## Screening crystals of two elements for a target formation energy

Among 12 crystals of two elements, I am looking for one with a formation energy of −1.42 eV/atom, within 0.03 eV/atom. I calculate the formation energy one candidate at a time with PBE in CP2K 2026.2. Here are the known values of the mean nearest-neighbour distance for the candidates, taken from earlier calculations.

```
candidate,mean nearest-neighbour distance (Å)
SbTe4 (P4/mcc),2.9583
TiMo3 (R-3m),2.7262
TiRu (CsCl type),2.6685
Li3In (I4/mmm),2.9705
CoSi (P2_13),2.3173
LiAg2 (P-3m1),2.7791
Ga2Co (P4/mmm),2.5140
Ti3Sn (Cu3Au type),2.9561
GeO2 (P6_222),1.7487
Ge9Sn (R3m),2.5198
WMo (CsCl type),2.7470
VP2 (C2/m),2.3798
```

Earlier results for crystals of two elements show that those with a larger mean nearest-neighbour distance mostly have a higher formation energy, and I used this to guide my choice.

1. Starting with LiAg2, I get −0.12 eV/atom for the formation energy.
2. The value is above the target. I therefore chose GeO2, with its smaller mean nearest-neighbour distance of 1.7487 Å, and got −1.43 eV/atom.

With this result, I have found the crystal I was looking for, after two runs.